## Search over share of Ge replaced by Si for a set density in Ge (P4_32_12)

The aim is to find the share of Ge replaced by Si at which the density of Ge (P4_32_12) reaches 2.55 g/cm³, to within 0.20 g/cm³. Calculations with r2SCAN in the unnamed code are used for this. Calculations are restricted to 0, 33.3, 50, 75 and 100 %, with no values in between.

Starting at 50 % gives 4.28 g/cm³. This lies above the target, and one point gives no direction. A second run at 0 % returns 5.76 g/cm³. That moved away from the target. Going the other way, to 75 %, gives 3.44 g/cm³. The direction is right, the step too small. A run further on, at 100 %, yields 2.54 g/cm³. That is close enough to 2.55 g/cm³, and the search finishes here. By interpolation between the runs, the setting for exactly 2.55 g/cm³ is about 99.7 %.